For Zn3GeO4 (R3m), the biaxial strain in the (0001) plane is to be found at which the in-plane stress equals −0.9 GPa to within 0.2 GPa. The question is answered by calculations with rev-vdW-DF2, using VASP 6.6.1. No settings other than -1, -0.5, +0.5 and +1 % were considered in the calculations.

The value obtained in the first run, at +1 %, is 1.9 GPa.
The next run used −0.5 %, which gave −1.0 GPa. This setting was chosen on the side indicated by physics, since more stretching needs more tensile stress and the preceding value was too high.
The deviation from the target is within the tolerance. The search was therefore closed.